Controlling the mean nearest-neighbour distance of LaIr3SiGe (P6/mmm) with the biaxial strain in the (0001) plane

The task is to find the biaxial strain in the (0001) plane that gives LaIr3SiGe (P6/mmm) a mean nearest-neighbour distance of 2.583 Å within 0.001 Å. Each run is a PET-OMat-S calculation in UPET. Only -4.5, -3, -1.5 and 0 % are available as settings for the runs.

The first run, at 0 %, gives 2.600 Å.

So far the value is too high. The next setting follows from the fact that stretching a crystal usually moves its atoms apart, which points to -3 %. Its result is 2.583 Å.

That meets the target within the tolerance, and the search ends there.